Task: among 10 crystals that contain carbon, find one with a mean nearest-neighbour distance of 2.186 Å (tolerance 0.010 Å). Method: r2SCAN, in VASP 6.6.1, one candidate per run.

Each candidate, with its mean atomic mass, which is already known:

```
candidate   structure  mean atomic mass (u)
ScNbCS            R3m                 45.48
Si3Ge2PbC2       Amm2                 57.59
Ti2Nb2C3N      I4/mmm                 41.45
V2AsC        P6_3/mmc                 47.20
ZrAl4C4         P-3m1                 27.47
HfGeSnC           R3m                 95.46
Na2CO3       P6_3/mmc                 17.66
Y3H5C           P-62m                 31.53
Cr2Al2C3         C2/m                 27.71
Ta3NbC2          P3m1                109.96
```

Earlier results for crystals that contain carbon show that those with a higher mean atomic mass mostly have a larger mean nearest-neighbour distance. This guides the choice among the candidates.

Run 1, HfGeSnC: 2.258 Å. Since the last result is too high, the next candidate has a lower mean atomic mass: V2AsC, at 47.20 u, giving 2.187 Å. The result matches the target 2.186 Å, so this is the crystal looked for. The search stops after two runs.